**MgZnO2 (P3m1): setting the density by biaxial strain in the (0001) plane**

The question is which biaxial strain in the (0001) plane brings the density of MgZnO2 (P3m1) to 4.108 g/cm³, within 0.006 g/cm³. Calculations with PBE in the unnamed plane-wave code answer it. The available settings are -0.8, 0, +0.8 and +1.6 %. No others can be run.

Run one is at 0 %. It gives 4.119 g/cm³.

So far the result is too high. Since stretching a crystal usually lowers its density, the next setting is +1.6 %. It gave 4.061 g/cm³.

The runs at 0 % and +1.6 % bracket the target. So +0.8 %, in between, comes next. It gives 4.089 g/cm³.

No available setting hits 4.108 g/cm³ within the tolerance. The target lies between the results for 0 % and +0.8 %. The closest is 0 %, with 4.119 g/cm³. Interpolating linearly between 0 % and +0.8 % gives about +0.29 %.